# Selection from crystals of space group Pm by mean nearest-neighbour distance

Among 10 crystals of space group Pm, a crystal with a mean nearest-neighbour distance of 2.616 Å within 0.020 Å is sought. The candidates are calculated one after another with MACE-MPA-0 in MACE.

The following table gives the mean atomic mass of every candidate, which is known in advance.

| candidate | mean atomic mass (u) |
|---|---|
| AlB3Sb2As2 | 56.6 |
| Ti3TaNbRu5 | 92.3 |
| Ni3Ag3Sn2 | 92.1 |
| CoNiPd2Si2Ge2 | 66.5 |
| NiPd2RuGe4 | 82.9 |
| Zr3TiAl3Ga | 59.0 |
| GaInSbP | 84.3 |
| TiRuWN3 | 62.5 |
| Al2In2SbAs2P | 73.3 |
| VCo3Ni2SiGe2 | 57.6 |

The choice of candidates was guided by earlier results for crystals of space group Pm, according to which those with a higher mean atomic mass mostly show a larger mean nearest-neighbour distance.

The first candidate is Ti3TaNbRu5, for which a mean nearest-neighbour distance of 2.670 Å is obtained.

This result is too high, so a crystal with a lower mean atomic mass is taken next: Ni3Ag3Sn2, with a mean atomic mass of 92.1 u. It gives 2.625 Å.

This crystal is therefore the one that was sought, and the search was concluded after two runs.